Share of Ge replaced by Si as a control on the lattice parameter a of ZrAgGe2 (P4/nmm)

For ZrAgGe2 (P4/nmm), the question is which share of Ge replaced by Si yields a lattice parameter a of 3.7873 Å within 0.0040 Å. Calculations with r2SCAN, carried out in VASP 6.6.1, provide the answer. Calculations are available only at the following settings: 0, 37.5, 62.5, 75 and 100 %.

At 37.5 %, the initial run returns 3.8393 Å. The value is too high, but with only one point the direction is unclear. A run at 0 % gives 3.8614 Å.

Since the value moved in the wrong direction, we turn to 75 %, on the opposite side, which gives 3.8088 Å. The change was in the right direction but too small, so we go on to 100 % and obtain 3.7879 Å. The value falls within the tolerance, and the search stops here, having used four runs.